The task is to find the biaxial strain in the (100) plane at which SnSiO4 (P2_1) has a density of 3.074 g/cm³, to within 0.010 g/cm³. Calculations with PBE, run in VASP, are used for this. For this question, the available settings are -2, -1, 0, +1 and +2 % only.

The first run, at 0 %, gives 3.119 g/cm³. The current value is too high, and stretching a crystal usually lowers its density. Accordingly, +2 % is chosen next. It gives 3.017 g/cm³. From a linear estimate based on the last two runs, the target should be reached at roughly +0.9 %. The nearest available setting is +1 %, so the next run is made there. It gives 3.070 g/cm³. Since this value is within the tolerance, no further run is needed. In total, the search took three runs.